The film height of HfMoTe4 (single layer) and the biaxial strain in its plane needed to reach a given value

The question for HfMoTe4 (single layer) is this: at which biaxial strain in its plane does its film height come to 3.820 Å, within 0.004 Å? Calculations with PBEsol in GPAW will tell us. We should keep in mind that runs are possible only at -0.8, 0, +0.8 and +1.6 %.

At -0.8 %, the first calculation gives a value of 3.901 Å. A value that is too high at an end of the range tells us which way to go, since settings exist on one side only. The next step is +0.8 %, and this run gives 3.846 Å. Fitting a straight line to the last two points, we expect the target at about +1.56 %, so the next run is at +1.6 %, the nearest available setting. It yields 3.817 Å. This meets the target of 3.820 Å within the tolerance, which brings the search to an end.